Among 13 crystals with the rock-salt structure, one with a minimum direct gap within 0.100 eV of 2.207 eV is sought. Calculations with AM05 in VASP 6.6.1 are run for one candidate at a time.

Known values of mean atomic mass for all candidates are listed here.

```
candidate  mean atomic mass (u)
KCl                       37.27
CdS                       72.23
MgS                       28.18
NaI                       74.95
TlI                      165.64
CaS                       36.07
SrS                       59.84
MgO                       20.15
AlN                       20.49
BaSe                     108.15
TlBr                     142.14
TlCl                     119.91
TlF                      111.69
```

The choice of candidates follows a pattern seen in earlier results for crystals with the rock-salt structure: a higher mean atomic mass mostly comes with a smaller minimum direct gap. The search begins with TlF, which gives 2.086 eV. That is too low, so a crystal with a lower mean atomic mass comes next: BaSe, with 108.15 u. It gives 2.151 eV. With this result, the search has found its crystal.